The question addressed is which strain along [001] under uniaxial stress brings the transverse strain of Cs2Ni2I3Cl3 (Cm) to 0.30 %, within 0.03 %. Answers are obtained from PBE calculations carried out in VASP. Within this study, a crystal can be evaluated at -1, -0.5, +0.5 and +1 % only.

The search begins at -0.5 %, where the result is 0.14 %.

So far the value is too low. It is known that a crystal that is stretched in one direction usually shrinks across it. The search therefore moves to -1 %, and the result is 0.29 %. This value satisfies the tolerance, and the search therefore ends.